This section determines, by PBEsol calculations in VASP, the biaxial strain in the (001) plane for which the volume per atom of SrCaCd4Bi4 (P2/m) is 30.21 Å³, within 0.10 Å³. No settings other than -3, -1.5, 0, +1.5 and +3 % are accessible to calculation.

The initial run is made at +3 % and gives 31.75 Å³. At this stage the result was too high. It is known that stretching a crystal usually gives it more volume. Accordingly, the search moved to +1.5 %, where the calculated value was 31.23 Å³. A straight line through the last two runs reaches the target at about -1.4 %. The nearest available setting, -1.5 %, gives 30.15 Å³. As this is within the tolerance of the target value, no further runs were made. The search required three runs.